**Matching a target band gap within a set of crystals of space group Fmm2 that contain oxygen**

The task is to pick out, from 9 crystals of space group Fmm2 that contain oxygen, one that has a band gap of 6.0 eV within 0.1 eV. We calculate the band gap for a single candidate at a time with r2SCAN, run in VASP 6.6.1.

The table below gives the mean atomic mass of each candidate, a value we already know before the search begins.

| candidate | mean atomic mass (u) |
|---|---|
| ZrSi3O8 | 25.3 |
| Si3SnO8 | 27.6 |
| Ba3Ti2O7 | 51.6 |
| La3GeN3O2 | 62.6 |
| Si3GeO8 | 23.7 |
| Y3GeN3O2 | 45.9 |
| Si3CO8 | 18.7 |
| TiSi3O8 | 21.7 |
| HfSi3O8 | 32.6 |

We can let earlier results guide the search. Among crystals of space group Fmm2 that contain oxygen, those with a higher mean atomic mass have mostly shown a smaller band gap.

1. For ZrSi3O8, the first candidate, the result is 5.4 eV.
2. To bring the value up toward the target, we pick a crystal with a lower mean atomic mass, namely Si3CO8 with 18.7 u. It yields 6.0 eV.

With this result we have found the crystal we were after, and no further calculations are needed. In total, the search for 6.0 eV took two runs.